Worked example: choosing among crystals that contain sulfur by Young's modulus

We want to find, among 17 crystals that contain sulfur, a crystal with a Young's modulus of 105.53 GPa, allowing 3.00 GPa either way. The Young's modulus is calculated one candidate after another with MACE-MPA-0+D3(BJ) in MACE 0.3.16. From earlier calculations we have the volume per atom for each candidate. These values are shown below.

| candidate | volume per atom (Å³) |
|---|---|
| LuBiS2O (P4/nmm) | 20.576 |
| GaIn3S4 (Cm) | 25.913 |
| BeSnS2 (Cm) | 19.872 |
| As4S3O3 (C2) | 20.577 |
| Zr5SeS9 (P3m1) | 22.352 |
| PtSn3Se3S5 (Pm) | 22.489 |
| Y4S5O (Cm) | 21.531 |
| AlGaIn2Se2S2 (Pm) | 25.764 |
| ZnBe3TeSe2S (Cm) | 18.896 |
| GaInS2 (C2/m) | 24.756 |
| CdHgSeS (R3m) | 27.470 |
| ZnBe3Te3S (R3m) | 21.384 |
| Zr2TiSe3S3 (P3m1) | 22.067 |
| MgCd3Se2S2 (Cmm2) | 26.316 |
| AlInSeS (Pm) | 25.670 |
| Mo4SeS7 (P3m1) | 18.031 |
| Bi2Sb2TeSe2S3 (Pm) | 26.977 |

For crystals that contain sulfur, earlier results indicate that volume per atom and Young's modulus mostly run against each other. A larger volume per atom tends to mean a smaller value of Young's modulus, and we let this steer the search.

The search opens with Bi2Sb2TeSe2S3, whose Young's modulus is 43.04 GPa. That falls short, so we pick a candidate with a smaller volume per atom, namely ZnBe3TeSe2S (18.896 Å³), which yields 100.15 GPa. A straight line through the last two results puts the target at a volume per atom of about 18.135 Å³. Of the candidates left, Mo4SeS7 comes nearest with 18.031 Å³, and it gives 107.42 GPa. This is the crystal we were looking for, and it took three runs to find it.